# Which of the crystals of space group R3m has the wanted minimum optical phonon frequency

Target minimum optical phonon frequency: 60.8 cm⁻¹, within 3.0 cm⁻¹. Candidates: 13 crystals of space group R3m. Calculated one by one, PBEsol+D3(BJ), SIESTA. The table lists the volume per atom for each candidate. These values come from earlier calculations.

```
candidate   volume per atom (Å³)
Bi3Sb                       32.2
Ga2TeSe                     26.1
BiSbSe3                     26.6
Al2AsP                      21.4
GaBSbP                      18.8
Al2SbAs                     25.6
GaInS2                      22.5
AlBSbP                      19.1
MgGeN2                      12.0
GaInSe2                     25.6
Ga2SeS                      22.2
ZnHgSe2                     24.7
MgCd3Se2S2                  25.4
```

We pick using a trend seen before in crystals of space group R3m. Those with a larger volume per atom mostly have a lower minimum optical phonon frequency. The trend is not assumed beyond crystals of space group R3m.

First candidate: AlBSbP. Minimum optical phonon frequency: 93.1 cm⁻¹.

The value is too high. With a larger volume per atom of 24.7 Å³, ZnHgSe2 is next and gives 24.7 cm⁻¹.

Linear estimate: volume per atom near 21.7 Å³. Nearest remaining candidate is Al2AsP, at 21.4 Å³. Got 80.8 cm⁻¹.

From the last two results, a straight line points to a volume per atom of about 22.6 Å³. Ran GaInS2 (22.5 Å³): 56.9 cm⁻¹.

Under target, so smaller volume per atom next. Candidate Ga2SeS, volume per atom 22.2 Å³. Result: 61.5 cm⁻¹.

This crystal is the one we wanted. Search done after five runs.